**Search over pressure for a target volume per atom of LaB6 (Pm-3m)**

For LaB6 (Pm-3m), the question was at which pressure its volume per atom would equal 9.915 Å³, within 0.020 Å³. It was answered with PBEsol calculations run in GPAW. Only 0, 2.5, 5, 7.5 and 10 GPa were available as settings for the runs.

The first calculation was done at 0 GPa and gave 10.055 Å³. At this point the result was too high. It is known that pressure lowers the volume per atom, so the search moved to 2.5 GPa. This gave 9.921 Å³. That value was close enough to 9.915 Å³, and the search stopped there, having taken two runs.